**A target volume per atom for Sc4Al3N7 (R-3m) and the biaxial strain in the (0001) plane that yields it**

The task is to find the biaxial strain in the (0001) plane at which Sc4Al3N7 (R-3m) has a volume per atom of 9.483 Å³. A deviation of 0.040 Å³ is allowed. Each run uses PET-MAD-S 1.6 in UPET 0.3.1. Only a fixed set of settings is available. These are -4.5, -3, -1.5 and 0 %.

At 0 %, the first run gives 9.968 Å³. The result so far is too high. We know that stretching a crystal usually gives it more volume. So the next run uses -3 %. It gives 9.467 Å³. This value is close enough to the target. No further runs are needed. Interpolation gives a finer answer. Exactly 9.483 Å³ would need about -2.90 %.